### The minimum direct gap of crystals of space group P3m1 and a search for a target value

Among 13 crystals of space group P3m1, I look for one with a minimum direct gap of 1.88 eV, allowing 0.04 eV either way. Each candidate is calculated separately with HSEsol in VASP 6.6.1. All structures come from an earlier relaxation with PBE+D3(BJ).

The mean atomic mass of each candidate is already known and is listed below.

```
candidate,mean atomic mass (u)
CuBiAsCl,95.72
AlGa2InSe4,74.64
Zr2SeS3,59.60
Mo2SeS3,61.18
Al4Te2SeS,59.27
CuBiPCl,84.74
ZrHf2SeS5,76.39
CuBiSbCl,107.43
ZrSeS,67.42
AlBN2,16.45
Ga5In3Te3Se5,91.92
ScGaS3,42.17
Sn2SeS3,68.76
```

For crystals of space group P3m1, earlier results suggest that the minimum direct gap is mostly smaller where the mean atomic mass is higher. I let this guide the search. First I calculate CuBiAsCl, which gives 1.46 eV. That is too low, so I turn to a crystal with a lower mean atomic mass: ZrHf2SeS5, whose mean atomic mass is 76.39 u. It gives 1.80 eV. A straight line through the last two results puts the target at a mean atomic mass of about 71.84 u. Of the crystals left, AlGa2InSe4 comes nearest, with 74.64 u, and it gives 1.60 eV. The result for AlGa2InSe4 moved away from the target, against the rule of thumb, so the mean atomic mass is not all that counts. I carry on with the search. To bring the value up, I go to a crystal with a lower mean atomic mass: Mo2SeS3 (61.18 u). It gives 1.90 eV. This crystal meets the requirement, so no further candidates need to be checked.